## Dependence of the volume per atom of Hf3Ti2NbN6 (Amm2) on strain along [100] under uniaxial stress

At what strain along [100] under uniaxial stress does the volume per atom of Hf3Ti2NbN6 (Amm2) reach 11.037 Å³ within 0.020 Å³? Runs with PBEsol in GPAW settle this. Calculations are available only at 0, +1.5, +3 and +4.5 %, so the answer must be chosen from these settings.

A first calculation at 0 % yields 10.702 Å³. The value so far is too low. Since stretching a crystal usually gives it more volume, the next run uses +1.5 %, which gives 10.813 Å³. From a linear estimate based on the last two runs, the target should lie near +4.5 %. The run at +4.5 %, the nearest available setting, gives 11.039 Å³. With this result inside the tolerance, the search stops.